The question here is at which biaxial strain in the (001) plane the density of HfTiV2N4 (P2/m) reaches 8.368 g/cm³, within 0.010 g/cm³. We answer it with PBEsol calculations in VASP 6.6.1. The available settings are limited to 0, +1, +2 and +3 %.

Our first try is at 0 %, which gives 8.464 g/cm³. Our current value is too high, and stretching a crystal usually lowers its density. The search therefore moves to +2 %, which gives 8.271 g/cm³.

A linear estimate from the last two runs points to about +1.0 %. The nearest setting we can use is +1 %, and it gives 8.367 g/cm³. This lies within the tolerance around the target of 8.368 g/cm³, and the search stops after three runs.